Using UPET with PET-OMAD-S, we change the pressure for Co2NiRuSi8 (R3m) until its volume per atom lies within 0.03 Å³ of 12.95 Å³. Calculations are limited to the settings 0, 2.5, 5 and 7.5 GPa.

At 0 GPa, the first result is 13.15 Å³.

So far the result is too high, and pressure lowers the volume per atom. The search therefore moves to 2.5 GPa and obtains 12.97 Å³. The result is close enough to 12.95 Å³, and the search ends here.